At what biaxial strain in the (001) plane does the mean nearest-neighbour distance of Ti5CN4 (C2/m) reach 2.060 Å, to within 0.002 Å? In this example we answer that question with PBEsol calculations in VASP. You cannot pick any setting you like, though. A run can be carried out at -3, -2, -1 and 0 % only.

The first run, at 0 %, gives 2.097 Å. So far the value is too high. Since stretching a crystal usually moves its atoms apart, the next setting to try is -1 %, which gives 2.090 Å.

The direction was right and the step too small, so we try -2 % next. It gives 2.075 Å. If we draw a straight line through the last two results, it meets the target at roughly -3.0 %. We therefore run at -3 %, the closest available setting, and get 2.059 Å. This is within the tolerance, so we can stop. At -3 % we have 2.059 Å, after four runs in total.